Which of 10 crystals that contain palladium has a basal-plane product of resistivity and mean free path of 4.28 ×10⁻¹⁶ Ω m², within 0.50 ×10⁻¹⁶ Ω m²? Calculations in VASP 6.6.1 with PBEsol answer this, one candidate after another.

For each candidate, earlier calculations provide the volume per atom. The table collects these values.

| candidate | structure | volume per atom (Å³) |
|---|---|---|
| NiPd | P-3m1 | 12.732 |
| InAu2Pd | P4/mmm | 17.025 |
| NiPdPt | P3m1 | 13.539 |
| BaPd2As2 | I4/mmm | 20.780 |
| Ni2Pd | I4/mmm | 11.885 |
| ZnPd | P4/mmm | 13.735 |
| Na2PdH2 | I4/mmm | 13.961 |
| Ni2AuPd | I-4m2 | 13.184 |
| AgPdSnSb | P3m1 | 21.396 |
| TaPd3 | I4/mmm | 14.926 |

Earlier results for crystals that contain palladium show a pattern. Those with a larger volume per atom mostly have a larger basal-plane product of resistivity and mean free path. This guides our choice among them.

The search begins with Ni2AuPd, which gives 6.36 ×10⁻¹⁶ Ω m².

This result is too high. A crystal with a smaller volume per atom is tried next. That is NiPd, with a volume per atom of 12.732 Å³. It gives 5.32 ×10⁻¹⁶ Ω m².

The value lies above the target. So the next candidate should have a smaller volume per atom. We take Ni2Pd, whose volume per atom is 11.885 Å³. The result is 4.55 ×10⁻¹⁶ Ω m².

This crystal meets the target within the tolerance. No further candidates are needed.